# Which pressure gives Ga2In3As3P2 (R3m) the wanted lattice parameter a

For Ga2In3As3P2 (R3m), the pressure is varied until the lattice parameter a comes within 0.0030 Å of 4.1383 Å. All runs use rev-vdW-DF2 in CP2K. Calculations can be run at 0, 1, 2 and 3 GPa and at no other settings.

At 0 GPa, the first result is 4.1839 Å. So far the result is too high. Since pressure usually shortens the lattice parameters, the search moves to 1 GPa. The value there is 4.1592 Å. The last two points, joined by a straight line, meet the target at about 1.8 GPa. The closest setting on offer is 2 GPa. There the value is 4.1365 Å. The search ends here, after three runs. The result is within the tolerance.